**Strain along [1-100] under uniaxial stress as a control parameter for the minimum direct gap of Ge3Sn3N8 (P-6)**

The aim was to identify the strain along [1-100] under uniaxial stress at which Ge3Sn3N8 (P-6) has a minimum direct gap of 0.700 eV, within 0.004 eV. To this end, PBEsol calculations were carried out with GPAW. Only the settings -1, 0, +1 and +2 % could be sampled in the calculations.

A value of 0.763 eV resulted from the initial run at 0 %. The value was too high. To establish the direction of the change, a further run was carried out at −1 %, which gave 0.784 eV. The last step went in the wrong direction, so +1 %, on the other side, was tried next. It gave 0.733 eV. From a straight line through the two most recent points, the target is expected at about +2.3 %. The run at +2 %, the nearest available setting, yielded 0.699 eV. With this value, the target is reproduced within the tolerance, and the search was terminated.